Identifying a crystal with a chosen formation energy among crystals of space group P1

Among 11 crystals of space group P1, the aim is a formation energy of −0.7468 eV/atom (tolerance 0.0500 eV/atom). Candidates are calculated one by one using PBE in CP2K. Each candidate's mean atomic mass, known in advance, is given in the table.

```json
[
  {"candidate": "PtSn3P2", "mean atomic mass (u)": 102.19},
  {"candidate": "Ta2Nb2As3P", "mean atomic mass (u)": 100.43},
  {"candidate": "HfW3Se8", "mean atomic mass (u)": 113.48},
  {"candidate": "TaNb3As3P", "mean atomic mass (u)": 89.43},
  {"candidate": "Si3GeSeN4O", "mean atomic mass (u)": 30.79},
  {"candidate": "Ti2SiGeN4O2", "mean atomic mass (u)": 28.45},
  {"candidate": "MgZnSi2P3N", "mean atomic mass (u)": 31.60},
  {"candidate": "Bi6Sb2AsPCl2O8", "mean atomic mass (u)": 90.11},
  {"candidate": "Si2GeSn3O12", "mean atomic mass (u)": 37.61},
  {"candidate": "Hf2Sn2TeSe2S5", "mean atomic mass (u)": 86.69},
  {"candidate": "Al2Ga4As3P3", "mean atomic mass (u)": 54.21}
]
```

For crystals of space group P1, a higher formation energy has mostly been found together with a higher mean atomic mass, and the selection relies on this.

First, HfW3Se8 is calculated, yielding −0.2440 eV/atom. To lower the result, the search moves to a lower mean atomic mass with Hf2Sn2TeSe2S5 (86.69 u), which gives −0.8367 eV/atom. Linear estimation gives a mean atomic mass of about 90.75 u for the target. Among the candidates left, Bi6Sb2AsPCl2O8 lies nearest at 90.11 u, and its result is −0.8639 eV/atom. Bi6Sb2AsPCl2O8 departs from the rule of thumb, as its result lies further from the target. Factors beyond mean atomic mass play a role. To raise the result, the search moves to a higher mean atomic mass with Ta2Nb2As3P (100.43 u), which gives −0.7008 eV/atom. With the target of −0.7468 eV/atom met, this crystal is the one sought, found after four runs.